# Tuning BaTi2PbO6 (Pmm2) to a wanted mean nearest-neighbour distance by varying the strain along [001] under uniaxial stress

At what strain along [001] under uniaxial stress does BaTi2PbO6 (Pmm2) reach a mean nearest-neighbour distance of 2.0341 Å, to within 0.0009 Å? Calculations with PBEsol in Quantum ESPRESSO 7.5 can settle this. For this one, runs can be done at -2, -1, 0, +1 and +2 % and nowhere in between.

Starting at -1 %, the run gives 2.0431 Å.

Too high, but a single run doesn't show the trend. A second run at -2 % gives 2.0486 Å.

From the last two results, a straight line hits the target at roughly +0.6 %. The nearest setting, +1 %, gives 2.0340 Å.

That meets the target within the tolerance, and the search ends here.